At which biaxial strain in the (001) plane does the minimum direct gap of Zn3Te2Se (Cmc2_1) reach 0.73 eV, within 0.01 eV? We answer this with PBE calculations in VASP. Runs can be carried out at 0, +1.5, +3 and +4.5 % but not in between or beyond these settings.

We start at 0 %, which gives 0.95 eV. With the first run already at an end of the range and its value too high, there was just one direction left to go. Moving that way to +3 % gave 0.84 eV. Going the right way, but not yet far enough, we take the next run at +4.5 % and obtain 0.73 eV. This is close enough to the target of 0.73 eV, within the tolerance, and the search ends after three runs.